A change in volume per atom of 0.7 % is wanted, within 0.1 %. The candidates are 9 oxygen-doped crystals. Each is calculated in turn, with r2SCAN in VASP. Earlier work provides distance to the site's neighbours for each candidate, as listed in the following table.

| candidate | crystal structure | defect | mean distance to neighbours (Å) |
|---|---|---|---|
| Si2SnN4 | Cc | O-doped, cell of 28 atoms | 1.7107 |
| WB2 | P6_3/mmc | O-doped, cell of 48 atoms | 1.7896 |
| Hf2CN | R-3m | O-doped, cell of 28 atoms | 2.3578 |
| AgGaS2 | I-42d | O-doped, cell of 32 atoms | 2.1788 |
| GaN | zinc blende | O-doped, cell of 32 atoms | 2.0307 |
| B6PN5 | R3 | O-doped, cell of 48 atoms | 1.6968 |
| Ti2N | P4_2/mnm | O-doped, cell of 24 atoms | 2.0893 |
| Hf2Ti2CN3 | P4/mmm | O-doped, cell of 32 atoms | 2.3216 |
| Cu3N | ReO3 type | O-doped, cell of 32 atoms | 1.9350 |

For oxygen-doped crystals, earlier results indicate that a larger distance to the site's neighbours mostly goes with a smaller change in volume per atom. The candidates are chosen with this in mind.

For O-doped Ti2N, taken first, a change in volume per atom of -0.1 % is found. This is too low. So a crystal with a smaller distance to the site's neighbours is taken next: O-doped Cu3N, with 1.9350 Å. It gives 0.4 %. A straight line through the last two results puts the target at a distance to the site's neighbours of about 1.8424 Å. Of the crystals left, O-doped WB2 comes nearest, with 1.7896 Å. It gives 1.1 %. The search ends without a match. From the results so far and the search rule, the wanted crystal should have a distance to the site's neighbours between 1.7896 Å and 1.9350 Å. No untried candidate falls in this range. The closest result was obtained for O-doped Cu3N, at 0.4 %.